### A screen of crystals of space group Cm for a given formation energy

We search among 12 crystals of space group Cm for one with a formation energy of −2.360 eV/atom. A difference of 0.080 eV/atom is allowed. Each candidate is calculated in turn with WC in SIESTA 5.4.2.

We already have the mean nearest-neighbour distance for all candidates from earlier calculations. They are listed below.

```json
[
  {"candidate": "GaCd2CuS4", "mean nearest-neighbour distance (Å)": 2.353},
  {"candidate": "Ga5InN6", "mean nearest-neighbour distance (Å)": 1.969},
  {"candidate": "Si3Ge2SnC2", "mean nearest-neighbour distance (Å)": 2.089},
  {"candidate": "Mg3ZnCd2Te6", "mean nearest-neighbour distance (Å)": 2.740},
  {"candidate": "HfNb5C3N3", "mean nearest-neighbour distance (Å)": 2.182},
  {"candidate": "Al2Ga3InAs4N2", "mean nearest-neighbour distance (Å)": 2.159},
  {"candidate": "GaIn5Sb5P", "mean nearest-neighbour distance (Å)": 2.690},
  {"candidate": "GaIn5Sb2As3P", "mean nearest-neighbour distance (Å)": 2.601},
  {"candidate": "MgZnSiO4", "mean nearest-neighbour distance (Å)": 1.744},
  {"candidate": "AlGa3As3P", "mean nearest-neighbour distance (Å)": 2.425},
  {"candidate": "In2SiGeO7", "mean nearest-neighbour distance (Å)": 1.774},
  {"candidate": "Ge2Sb2Se5", "mean nearest-neighbour distance (Å)": 2.706}
]
```

Earlier results for crystals of space group Cm show a pattern. Those with a larger mean nearest-neighbour distance mostly have a higher formation energy. We use this to choose the next candidate.

1. We begin with GaIn5Sb5P and obtain −0.074 eV/atom.
2. The value is above the target. Next comes MgZnSiO4, whose mean nearest-neighbour distance is smaller at 1.744 Å. The result is −2.316 eV/atom.

The result for MgZnSiO4, −2.316 eV/atom, lies within the tolerance. We stop after two runs.